Screening of crystals of space group I4mm for maximum atomic spin moment

Which of 10 crystals of space group I4mm has a maximum atomic spin moment of 3.00 μB, within 0.20 μB? The maximum atomic spin moment is calculated for one candidate at a time with PBE in FLEUR.

Earlier calculations give the following densities of states near the Fermi level for the candidates.

| candidate | DOS within 0.2 eV of the Fermi level (states/eV per atom) |
|---|---|
| CoNiCu | 0.927 |
| CoNiPt | 1.150 |
| AlCoNi | 1.417 |
| CoCuPt | 0.922 |
| SmYCuO4 | 0.764 |
| LaSmCuO4 | 0.768 |
| MnCoPd | 1.132 |
| FeCoPt | 0.873 |
| CoNiPd | 1.096 |
| NiCuRh | 1.363 |

For crystals of space group I4mm, earlier results indicate that the maximum atomic spin moment mostly falls as the density of states near the Fermi level rises: a higher density of states near the Fermi level usually means a smaller maximum atomic spin moment. This informs the selection.

CoNiPd is taken first and gives 1.91 μB.

Since the value is too low, CoNiCu follows, with its lower density of states near the Fermi level of 0.927 states/eV per atom. The result is 1.72 μB.

CoNiCu moves the result away from the target, so more than density of states near the Fermi level matters. To raise the result, SmYCuO4, with a lower density of states near the Fermi level of 0.764 states/eV per atom, is calculated next: 5.00 μB.

The last two results, joined by a straight line, point to a density of states near the Fermi level near 0.863 states/eV per atom. Among those left, FeCoPt at 0.873 states/eV per atom is closest, and it gives 2.87 μB.

This crystal is therefore the one sought, and the search ends.